Among 16 point defects in crystals that contain gallium, I look for one with a defect formation energy of 1.4 eV, within 0.1 eV, calculating one candidate at a time with PBEsol in GPAW.

The maximum shift of a host atom of each candidate is known from earlier calculations and appears in the table below.

| candidate | crystal structure | defect | max. shift of a host atom (Å) |
|---|---|---|---|
| Ga2SeS2 | Cc | Li interstitial, cell of 31 atoms | 0.3 |
| Al3Ga2 | Immm | H interstitial, cell of 36 atoms | 0.2 |
| GaCuSe2 | I-42d | Se interstitial, cell of 33 atoms | 1.2 |
| Al2GaAs3 | I-4m2 | Al-on-Ga antisite, cell of 30 atoms | 0.0 |
| TiGa3 | I4/mmm | Ti-on-Ga antisite (site 2 of 2), cell of 36 atoms | 0.1 |
| Al5Ga2As7 | C2 | Ga-on-Al antisite (site 3 of 3), cell of 28 atoms | 0.0 |
| LiGaAg2 | Heusler | Li-on-Ga antisite, cell of 32 atoms | 0.0 |
| Ga2BiSe4 | P4/nnc | Cu interstitial, cell of 29 atoms | 0.1 |
| Li2Ga | Cmcm | Ga-on-Li antisite (8-fold site), cell of 36 atoms | 0.1 |
| GaGeTe | – | Te vacancy, sheet, cell of 23 atoms | 0.5 |
| GaTe | – | Te-on-Ga antisite (site 2 of 3), sheet, cell of 36 atoms | 0.8 |
| GaAs | wurtzite | As vacancy, cell of 35 atoms | 0.4 |
| GaAl3As4 | Amm2 | F interstitial, cell of 33 atoms | 0.3 |
| AlGaS3 | C2/m | Al-on-S antisite (next to 1 Al and 3 Ga), cell of 30 atoms | 0.6 |
| Mn3Ga | I4/mmm | Mn vacancy (site 1 of 2), cell of 31 atoms | 0.1 |
| Al4Ga | C2/m | B interstitial, cell of 36 atoms | 0.1 |

I let earlier results for point defects in crystals that contain gallium guide the choice. In those, the defect formation energy is mostly higher where the maximum shift of a host atom is larger.

My first calculation is for the Li interstitial in Ga2SeS2 and gives -0.6 eV. That is too low, so I take a crystal with a larger maximum shift of a host atom next: the Te-on-Ga antisite in GaTe, whose maximum shift of a host atom is 0.8 Å. It gives 1.4 eV. This lies within the tolerance, so the search ends with this crystal after two runs.